# Finding the pressure that gives Li3P (P6_3/mmc) a wanted minimum direct gap

Question: what pressure gives Li3P (P6_3/mmc) a minimum direct gap of 2.856 eV, within 0.009 eV? Runs at several settings with G0W0@PBEsol in VASP 6.6.1 answer it. Before these calculations, the structures had been relaxed with r2SCAN. The available settings are 0, 3, 6, 9 and 12 GPa. Runs at other values are not possible.

We start at 0 GPa and obtain 2.948 eV. Next run: 6 GPa, which gives 2.876 eV. It was chosen because the first run used a setting at one end of the range and gave too high a value, so all remaining candidates lie on one side. A straight line through the last two runs reaches the target at about 7.7 GPa. The nearest available setting is 9 GPa, which gives 2.830 eV. No available setting meets the tolerance. The target 2.856 eV falls between the results of the neighbouring settings 6 GPa and 9 GPa. Of these, 6 GPa comes closest, at 2.876 eV. Drawing a straight line between the two results, the target would be reached at about 7.3 GPa.